The aim of this part of the work was to locate the biaxial strain in the (001) plane for which the Fermi velocity of Al (fcc) equals 14.92 ×10⁵ m/s within a tolerance of 0.01 ×10⁵ m/s. The calculations were carried out with PBEsol in ABINIT. Since runs are possible only at -1, 0, +1 and +2 %, the answer is restricted to these values.

The search started from 0 %, which gives a value of 14.96 ×10⁵ m/s. The value is above the target, but a single point cannot reveal which way to move, so a further calculation at −1 % was performed. It gives 14.91 ×10⁵ m/s. With 14.91 ×10⁵ m/s at −1 %, the target is met, and the search was completed in two runs.